Reaching a set density in Gd2CuO4 (I4/mmm) by varying the strain along [001] under uniaxial stress

The question is which strain along [001] under uniaxial stress gives Gd2CuO4 (I4/mmm) a density of 8.01 g/cm³, to within 0.01 g/cm³. I answered it with PBE calculations in VASP. Runs are only available at -1.5, -1, -0.5 and 0 %.

First run at −0.5 %, result 8.04 g/cm³.

So far the result is too high. Because stretching a crystal usually lowers its density, the setting moves to 0 %, which gives 8.01 g/cm³.

That is close enough, so the search stops after two runs.